To find which of 8 crystals of space group P6_3/mmc that contain sulfur reaches a density of states near the Fermi level of 0.40 states/eV per atom within 0.03 states/eV per atom, the candidates are calculated one after another with VASP 6.6.1 at the rev-vdW-DF2 level. As a starting point, the mean nearest-neighbour distance of every candidate is available from earlier calculations, and these values are given in the following table.

| candidate | mean nearest-neighbour distance (Å) |
|---|---|
| GeS2 | 2.5156 |
| ZrS2 | 2.5857 |
| TaS2 | 2.4761 |
| RuS2 | 2.3756 |
| TiS2 | 2.4384 |
| VS2 | 2.3502 |
| NbS2 | 2.4867 |
| SnS2 | 2.6389 |

For crystals of space group P6_3/mmc that contain sulfur, earlier results show that the mean nearest-neighbour distance and the density of states near the Fermi level mostly move in opposite directions, with a larger mean nearest-neighbour distance usually coinciding with a lower density of states near the Fermi level, and the search made use of this.

Calculated first, RuS2 has a density of states near the Fermi level of 0.95 states/eV per atom. The value lies above the target, which points to a candidate whose mean nearest-neighbour distance is larger. For ZrS2, with 2.5857 Å, the result is 0.24 states/eV per atom. A straight line through the last two points indicates a mean nearest-neighbour distance of about 2.5384 Å, and GeS2, whose mean nearest-neighbour distance of 2.5156 Å is the nearest among the rest, returns 0.40 states/eV per atom. The crystal thus satisfies the requirement, and the search concluded after three runs.